Solution: picking one of the sheets that contain bismuth with a set electron affinity

Using PBE+D3(BJ) in GPAW 26.7.0, candidates among 11 sheets that contain bismuth are calculated one by one until one has an electron affinity within 0.03 eV of 4.53 eV.

For each candidate, earlier calculations provide the mean nearest-neighbour distance:

```
candidate                                 form  mean nearest-neighbour distance (Å)
BiClO                             single layer                                 2.57
Bi4Te5Se                              2 layers                                 3.03
MnBi2Te4               turned 180°, Te over Te                                 2.96
Bi3SbTe3Se3                       single layer                                 2.91
Bi2Se2S                   parallel, Se over Se                                 2.87
Bi4Se3S3                          single layer                                 2.80
Bi2Sb2Te3Se3                          2 layers                                 2.93
Bi5SbTe9                              2 layers                                 3.06
InBiSe3                               2 layers                                 2.80
BiSbTe3       turned 180°, Te over a deeper Te                                 3.05
Bi2Te2S                    parallel, Te over S                                 3.01
```

Earlier results for sheets that contain bismuth show that those with a larger mean nearest-neighbour distance mostly have a smaller electron affinity. This guides the choice of the next candidate.

The search begins with Bi3SbTe3Se3, which gives 4.72 eV.

That is too high, so a crystal with a larger mean nearest-neighbour distance comes next: Bi2Te2S, with a mean nearest-neighbour distance of 3.01 Å. It gives 4.52 eV.

That matches the target of 4.53 eV, and the search stops after two runs.